In this exercise we search among 15 crystals that contain sodium for one whose longitudinal speed of sound is 3.7 km/s within 0.1 km/s. Each candidate is calculated in turn with PET-OMAD-S in UPET 0.3.1.

For each candidate, the mean nearest-neighbour distance has been calculated before, and we gather these values in the table below.

```
candidate,mean nearest-neighbour distance (Å)
NaMgSb (P4/nmm),2.9760
NaMoSO (R3m),2.2633
NaAu2 (cubic Laves),2.9147
NaBiS2 (Cmmm),2.8014
Na2ZrMoO6 (R3),2.0189
Na3Sb (P6_3/mmc),3.1058
Rb3NaBr4 (Pm-3m),3.3452
NaCaP (P-62m),2.8831
NaTlO2 (R-3m),2.3451
NaHg2 (P6/mmm),2.9968
Na8Mg3InPb4 (P-6m2),3.1431
NaSbO3 (R-3),2.0657
BaNaAl8 (Cmmm),2.7986
Na6ZnGe2 (C2/m),2.8187
NaH (rock salt),2.3978
```

For crystals that contain sodium, earlier results indicate that mean nearest-neighbour distance and longitudinal speed of sound mostly run against each other. A larger mean nearest-neighbour distance tends to mean a smaller value of longitudinal speed of sound, and we let this steer the search.

First we calculate Rb3NaBr4 and obtain a longitudinal speed of sound of 2.8 km/s.

Since the result is too low, we choose Na3Sb, whose mean nearest-neighbour distance of 3.1058 Å is smaller. The calculation gives 3.7 km/s.

Na3Sb meets the target with 3.7 km/s, after two runs.